Sought: a crystal among 11 crystals of four elements whose volume per atom is 9.67 Å³, within 0.50 Å³. The volume per atom is obtained with PBE in VASP, for one candidate at a time.

The mean atomic mass of each candidate is already known and is listed below.

```
candidate	structure	mean atomic mass (u)
ZnAg2GeS4	I-42m	60
TaV2CN2	P3m1	54
Al4CuPtIr2	Pm	94
LiAg3Br2Cl2	P4mm	70
MnFe2Co4Ni5	Pmm2	58
HfTi2SiO8	C2/m	36
TiMoSnTe6	Cm	114
CoPd2PtSi4	Pm	72
TaCo3Ni3Mo	Pm	79
ReMoSbS2	Pm	94
VCo2Ni2Mo	C2	64
```

The choice was guided by earlier results for crystals of four elements, in which the volume per atom is mostly larger where the mean atomic mass is higher.

First, ReMoSbS2 is calculated, giving a volume per atom of 19.09 Å³.

With the result too high, VCo2Ni2Mo is taken next, as its mean atomic mass of 64 u is lower. It gives 11.79 Å³.

The straight line through the two latest results indicates a mean atomic mass of about 55 u. Among those left, TaV2CN2, at 54 u, is nearest. It yields 9.68 Å³.

The target of 9.67 Å³ is matched within the tolerance by this crystal, and the search was closed after three runs.